The question here is what pressure brings the band gap of ZnTe (zinc blende) to 1.55 eV, within 0.01 eV. Runs with PBEsol in Quantum ESPRESSO are used to find it. The settings covered by the runs are 0, 1, 2, 3 and 4 GPa. No other settings can be checked with this data.

The first setting tried is 1 GPa, and the result is 1.35 eV. The value is below the target, and a single run does not show the direction to take. A second run at 0 GPa gives 1.27 eV. Going in that direction made the result worse, so the run at 2 GPa, on the other side, comes next and gives 1.43 eV. The result came closer to the target but did not reach it, so the search continues to 4 GPa. There the result is 1.58 eV. The results at 2 GPa and 4 GPa enclose the target. The run at 3 GPa, between them, gives 1.51 eV. The search ends without a match. Of the available settings, 3 GPa and 4 GPa are neighbours, and their results fall on either side of 1.55 eV. Neither lies within the tolerance. The nearer one is 4 GPa, at 1.58 eV. Interpolating linearly between them gives about 3.6 GPa for the target.

For reference, every run mentioned so far is collected in the following table in the order it was carried out.

| pressure (GPa) | band gap (eV) |
|---|---|
| 1 | 1.35 |
| 0 | 1.27 |
| 2 | 1.43 |
| 4 | 1.58 |
| 3 | 1.51 |